One candidate at a time, LDA calculations in VASP 6.6.1 are used to find which of 8 crystals of four elements reaches an effective hole mass of 1.096 mₑ, to within 0.050 mₑ. The calculations used structures previously relaxed with r2SCAN. The table below lists the band gap for each candidate, as obtained in earlier calculations.

| candidate | structure | band gap (eV) |
|---|---|---|
| KScZr2O6 | Amm2 | 3.308 |
| MgCdSi2P4 | I-4 | 1.364 |
| Zn4Te2SeS | P3m1 | 0.307 |
| KNa3Te2O6 | P-3 | 3.474 |
| Ca2TaAlO6 | Fm-3m | 3.492 |
| Sc3Ga2InN6 | P3m1 | 0.957 |
| BaSrTi2O6 | Pmm2 | 1.877 |
| Ba2TaAsO6 | Fm-3m | 2.277 |

Previous results show that, for crystals of four elements, the band gaps and effective hole masses mostly rise together: a larger band gap goes with a larger effective hole mass. The choice was made accordingly. Ba2TaAsO6 is calculated first: 0.335 mₑ. Below target, hence a candidate with a larger band gap: Ca2TaAlO6 (band gap 3.492 eV) gives 1.116 mₑ. This result meets the target of 1.096 mₑ, so the crystal sought has been found, after two runs.